Using MACE-MPA-0 in MACE, the maximum zone-centre phonon frequency without LO shift is calculated for candidates from a set of 12 crystals of space group I-4m2, one after another, until one reaches 235.8 cm⁻¹ within 20.0 cm⁻¹.

The table below lists the bulk modulus of each candidate, taken from earlier calculations.

<table>
<tr><th>candidate</th><th>bulk modulus (GPa)</th></tr>
<tr><td>MgZn4S5</td><td>67.8</td></tr>
<tr><td>TiMoN</td><td>200.5</td></tr>
<tr><td>Si9C</td><td>88.4</td></tr>
<tr><td>BaCuRuAs2</td><td>60.2</td></tr>
<tr><td>Ni3Pd3Sb2</td><td>141.2</td></tr>
<tr><td>Ga2BSbAs2</td><td>64.3</td></tr>
<tr><td>Ga3Sb2As</td><td>50.6</td></tr>
<tr><td>LaFePtSi2</td><td>112.4</td></tr>
<tr><td>MnFeB2</td><td>251.3</td></tr>
<tr><td>In5As2P3</td><td>62.7</td></tr>
<tr><td>In5SbAs4</td><td>48.9</td></tr>
<tr><td>LaGdV2O8</td><td>114.0</td></tr>
</table>

Earlier results for crystals of space group I-4m2 show that those with a higher bulk modulus mostly have a higher maximum zone-centre phonon frequency without LO shift. This guides the choice of candidates.

The search begins with MnFeB2, and the calculation gives 781.0 cm⁻¹.

This is too high, so the next candidate should have a lower bulk modulus: Si9C, with 88.4 GPa. It gives 535.2 cm⁻¹.

The value exceeds the target. The next choice is Ga3Sb2As, which has a lower bulk modulus of 50.6 GPa, and the calculation gives 222.6 cm⁻¹.

That result is within the tolerance, so this is the crystal that was sought.